We seek, among 11 films that contain iron, a crystal whose density of states near the Fermi level equals 0.734 states/eV per atom to within 0.020 states/eV per atom. Each candidate is computed in turn with PBEsol in Quantum ESPRESSO 7.5. The table below lists the mean nearest-neighbour distance of each candidate, known from earlier calculations.

| candidate | crystal structure | film | mean nearest-neighbour distance (Å) |
|---|---|---|---|
| FeCo5(001) | P2/m | 6.0 Å | 2.4313 |
| Fe3Pd(110) | Fm-3m | 4.1 Å | 2.4236 |
| Fe3NiB2(110) | Fmm2 | 5.4 Å | 2.0434 |
| FeCo2WP2(100) | Pmn2_1 | 3.6 Å | 2.2761 |
| FeSi2(110) | fluorite | 3.8 Å | 2.2684 |
| MnFe6(100) | C2/m | 13.1 Å | 2.3970 |
| FeCoB2(100) | Pmn2_1 | 4.5 Å | 1.9307 |
| SrFePdGe2(100) | I-4m2 | 4.2 Å | 2.5360 |
| Fe2O3(0001) | R-3c | 6.6 Å | 1.8328 |
| Fe2B(101) | I4/mcm | 4.8 Å | 2.0418 |
| Fe2Ni2Ru(110) | – | 8 Å, Ru at the surface | 2.3648 |

Within films that contain iron, previous results link a larger mean nearest-neighbour distance mostly to a higher density of states near the Fermi level. The next candidate is chosen with this in mind.

1. The first candidate, Fe3Pd(110), gives a density of states near the Fermi level of 0.987 states/eV per atom.
2. Next is Fe3NiB2(110), whose mean nearest-neighbour distance of 2.0434 Å is smaller. Its result is 0.720 states/eV per atom.

This crystal is the one sought, and the search ends after two runs.